Which biaxial strain in the (001) plane yields a volume per atom of 21.378 Å³ (within 0.030 Å³) for Bi2S2O (P4/nmm)? We answer with HSE06+D3 calculations in VASP. Runs are possible at -2.25, -1.5, -0.75 and 0 %, and at no other setting.

The first run, at 0 %, gives 21.572 Å³. The current result is too high. We use the fact that stretching a crystal usually gives it more volume and choose -0.75 % as the next setting. This run gives 21.373 Å³. The result meets the target 21.378 Å³ within the tolerance, and we stop here after two runs. Interpolation between the runs puts exactly 21.378 Å³ at about -0.731 %.